**Matching a wanted maximum zone-centre phonon frequency without LO shift within a set of crystals that contain magnesium**

We now ask which of 12 crystals that contain magnesium has a maximum zone-centre phonon frequency without LO shift of 282.8 cm⁻¹, within 20.0 cm⁻¹. The maximum zone-centre phonon frequency without LO shift is calculated with PBEsol in the unnamed plane-wave code, one candidate at a time. From earlier calculations, the bulk modulus of each candidate is already known. The values are listed below.

```json
[
  {"candidate": "MgO", "structure": "wurtzite", "bulk modulus (GPa)": 112.36},
  {"candidate": "MgNiO3", "structure": "R-3", "bulk modulus (GPa)": 178.50},
  {"candidate": "Mg4NiO5", "structure": "C2/m", "bulk modulus (GPa)": 167.69},
  {"candidate": "Mg2Ni3N", "structure": "R-3m", "bulk modulus (GPa)": 143.49},
  {"candidate": "CaMg2Sb2", "structure": "P-3m1", "bulk modulus (GPa)": 42.63},
  {"candidate": "MgZn5Se6", "structure": "Pmm2", "bulk modulus (GPa)": 61.58},
  {"candidate": "MgSc3O", "structure": "Pm-3m", "bulk modulus (GPa)": 91.22},
  {"candidate": "Mg2GeO4", "structure": "P-3m1", "bulk modulus (GPa)": 113.09},
  {"candidate": "MgSe", "structure": "rock salt", "bulk modulus (GPa)": 64.81},
  {"candidate": "Mg2SiGeSe6", "structure": "R3", "bulk modulus (GPa)": 63.95},
  {"candidate": "Mg5ZnSe6", "structure": "P4/mmm", "bulk modulus (GPa)": 66.87},
  {"candidate": "MgZnCdO3", "structure": "Cm", "bulk modulus (GPa)": 121.27}
]
```

To choose among the candidates, we use a trend seen in earlier results for crystals that contain magnesium: those with a higher bulk modulus mostly show a higher maximum zone-centre phonon frequency without LO shift.

Our starting candidate is Mg2SiGeSe6. Its maximum zone-centre phonon frequency without LO shift turns out to be 339.1 cm⁻¹. This is too high, so we turn to a crystal with a lower bulk modulus: CaMg2Sb2, whose bulk modulus is 42.63 GPa. It gives 244.0 cm⁻¹. A linear estimate gives a bulk modulus of about 51.33 GPa. Among the remaining candidates, MgZn5Se6 comes closest at 61.58 GPa. It gives 300.9 cm⁻¹. This is close enough to the target, so we have found the crystal in question.